Reaching a target Young's modulus in Al2Ru (Fddd) by varying the pressure

We want the pressure at which Al2Ru (Fddd) has a Young's modulus of 311.6 GPa. A deviation of up to 2.0 GPa is acceptable. The calculations use PBEsol in Quantum ESPRESSO. Only the settings 0, 2, 4 and 8 GPa are open to us.

The starting point is 0 GPa. There the value is 275.2 GPa. The search starts at the edge of the range of settings. That first value is already too low. So every remaining candidate lies on one side. Next comes 2 GPa. The result is 284.9 GPa. Draw a straight line through the last two results. It meets the target near 7.5 GPa. We run the nearest setting, 8 GPa, and get 312.4 GPa. This meets the target within the tolerance. The search took three runs.

The table lists every run described above, in the order in which it was made.

\begin{tabular}{lr}
\hline
pressure (GPa) & Young's modulus (GPa) \\
\hline
0 & 275.2 \\
2 & 284.9 \\
8 & 312.4 \\
\hline
\end{tabular}